# A search for a wanted band gap among crystals of space group Cm that contain phosphorus

We search 12 crystals of space group Cm that contain phosphorus for one with a band gap of 0.68 eV. A deviation of up to 0.06 eV is accepted. Each candidate is calculated in turn with PBE in GPAW. All structures had already been relaxed with r2SCAN. This is a different method from the one used for the values. Before the search, the mean atomic mass is known for all candidates. Here are the values.

```json
[
  {"candidate": "AlGaInAsP2", "mean atomic mass (u)": 58},
  {"candidate": "GaAlP2", "mean atomic mass (u)": 40},
  {"candidate": "AlGa2In3As2P4", "mean atomic mass (u)": 65},
  {"candidate": "TaNb5P6", "mean atomic mass (u)": 69},
  {"candidate": "AlGaAsP", "mean atomic mass (u)": 51},
  {"candidate": "GaIn2AsP2", "mean atomic mass (u)": 73},
  {"candidate": "Al2AsP", "mean atomic mass (u)": 40},
  {"candidate": "In3AsPN", "mean atomic mass (u)": 77},
  {"candidate": "Ga2AsP", "mean atomic mass (u)": 61},
  {"candidate": "Al2GaAsP2", "mean atomic mass (u)": 43},
  {"candidate": "AlGa3P2N2", "mean atomic mass (u)": 41},
  {"candidate": "Al3Ga2InAs2P4", "mean atomic mass (u)": 51}
]
```

Within crystals of space group Cm that contain phosphorus, crystals with a higher mean atomic mass mostly show a smaller band gap. This comes from earlier results. It guides which candidate we try.

The first crystal tried is Al2AsP. The result is 1.46 eV. Since the result is too high, the next candidate has a higher mean atomic mass. It is AlGaInAsP2, whose mean atomic mass is 58 u. The calculation gives 1.01 eV. The value lies above the target. So the next candidate should have a higher mean atomic mass. We take AlGa2In3As2P4, whose mean atomic mass is 65 u. The result is 0.72 eV. This is within the tolerance of the target. This crystal is the one we were looking for.